The task is to find the biaxial strain in the (100) plane at which SnSiO4 (P2) has a strain normal to the plane of 0.97 %. A result within 0.10 % counts. We use rigid-ion Morse in LAMMPS 22 Jul 2025. Runs are possible at -1.6, -0.8, +0.8 and +1.6 %, and at no other setting.

Run one, at +0.8 %, gives -0.56 %. Physics tells us that a crystal that is stretched in a plane usually gets thinner across it. The value is too low, so we step to -1.6 %. The result is 0.99 %.

That meets the tolerance. No further runs are needed. Between the runs, interpolation places exactly 0.97 % near -1.569 %.